Among 12 crystals that contain tin, which one has an effective electron mass of 0.362 mₑ, within 0.020 mₑ? Calculations with r2SCAN in the unnamed plane-wave code check one candidate at a time. The table below gives the band gap for each candidate. The values come from earlier calculations.

| candidate | band gap (eV) |
|---|---|
| AgSnBO4 (I-4) | 1.1 |
| Ba2TiSnO6 (Amm2) | 2.8 |
| Zn2GeSnAs4 (I-4) | 0.5 |
| Si6GeSnO16 (C2) | 4.7 |
| BeAg2SnS4 (I-4) | 1.4 |
| SnO2 (P6_222) | 2.6 |
| GeSnO4 (P-6m2) | 2.9 |
| Si4GeSnO12 (C222) | 4.3 |
| Sn4Se7S (C2) | 1.8 |
| Si2GeSnO8 (C2) | 4.2 |
| Ti2Sn3O10 (P4_2/mnm) | 2.3 |
| Sn2PbO4 (P4_2/mbc) | 0.4 |

For crystals that contain tin, those with a larger band gap mostly have a larger effective electron mass. This guides the choice. Start with Zn2GeSnAs4. The result is 0.032 mₑ. Too low. Next is Ti2Sn3O10, whose band gap is larger (2.3 eV). The result is 0.999 mₑ. From the last two results, a straight line points to a band gap near 1.1 eV. AgSnBO4 is nearest among the rest, at 1.1 eV. It gives 0.348 mₑ. This crystal fits. The search stops here.